## Dependence of the density of K2PdBr4 (P4/mmm) on share of Br replaced by Cl

For K2PdBr4 (P4/mmm), the aim is a density of 2.7 g/cm³ within 0.1 g/cm³, reached by varying the share of Br replaced by Cl. The runs use PBEsol in VASP. Calculations are available only at the settings 0, 25, 75 and 100 %.

A first calculation at 25 % yields 3.4 g/cm³. This value is too high, and a single run does not show which direction to take, so a second run is made at 75 %. It gives 3.0 g/cm³. The last step did not go far enough, so 100 % follows, with a result of 2.7 g/cm³. The run at 100 % gives 2.7 g/cm³, which meets the target of 2.7 g/cm³. The search required three runs.